I searched for the biaxial strain in the (0001) plane that gives YTaCu8Ag2 (R3m) an in-plane stress of 5.157 GPa, accepting a deviation of 0.500 GPa. All runs used r2SCAN with VASP. The available settings are limited to -2, -1, +1 and +2 %, so the answer has to be taken from among these.

At +1 %, the calculation gives 2.555 GPa. Because more stretching needs more tensile stress, and the current value is too low, the appropriate next step is +2 %. The run there gives 4.841 GPa. With the result inside the tolerance, the search stops at this point.